Which strain along [11-20] under uniaxial stress gives Si9Sn5 (R3m) a transverse strain of −0.245 %, within 0.050 %? Each run is a PBE calculation in the unnamed code. The available settings are -2.4, -1.2, +1.2 and +2.4 %, and no runs can be made at other values.

The first run, at −2.4 %, gives 0.537 %. The last result is too high, and a crystal that is stretched in one direction usually shrinks across it. The next run therefore uses −1.2 % and gives 0.270 %. A straight line through the last two runs reaches the target at about +1.1 %. Nearest available setting: +1.2 %, giving −0.273 %. That lies close enough to the target of −0.245 %, and the search stops here after three runs.